Calculations with LDA in GPAW were used to determine the strain along [0001] under uniaxial stress at which WSe2 (P6_3/mmc) attains a band gap of 0.69 eV, within 0.01 eV. Within this study, runs can be made at -4.5, -3, -1.5 and 0 % and at no other setting.

Our initial setting of 0 % gives 0.85 eV. -3 % was tried next, because the first run, made at the end of the range of settings, gave a value that was too high and left candidates on one side only. It gave 0.69 eV. Since this result is within the tolerance, no further runs were needed. In total, the search took two runs.